This entry tracks a search for the pressure that brings the shear modulus of NiSi2 (fluorite) to 59.49 GPa, within 0.40 GPa, using PET-OMAD-S calculations in UPET. Bear in mind that we can only look at 0, 4, 8, 12 and 16 GPa, since those are the settings for which runs can be done here.

The first run, at 0 GPa, gives 49.40 GPa. The first run sat at one end of the available settings and its value came out too low. That leaves only the settings on one side, so the next run uses 8 GPa, which gives 56.84 GPa. A straight line through the last two runs reaches the target at about 10.8 GPa. The nearest available setting is 12 GPa, which gives 58.12 GPa. A straight-line estimate through the last two runs lands at about 16.3 GPa. Since 16 GPa is the nearest available setting, that was run next, giving 60.31 GPa. No setting reaches the target within the tolerance. The target of 59.49 GPa lies between the results for 12 GPa and 16 GPa, which are neighbours, but neither is close enough. The nearer one is 16 GPa, with 60.31 GPa. A straight line between the two results would hit the target at about 14.5 GPa.